This search fixes the pressure for which CuS (P4_2/mmc) reaches a density of 5.282 g/cm³, give or take 0.050 g/cm³. Calculations: PBE, Quantum ESPRESSO 7.5. We can run the calculations only at 0, 5, 10 and 20 GPa.

First run at 0 GPa: 4.338 g/cm³. The value so far is too low. Since pressure raises the density, the next run moves to 10 GPa, which gives 4.848 g/cm³. A straight line through the last two runs reaches the target at about 18.5 GPa. The nearest available setting is 20 GPa, and it gives 5.249 g/cm³. The value is close enough to 5.282 g/cm³, so the search closes after three runs.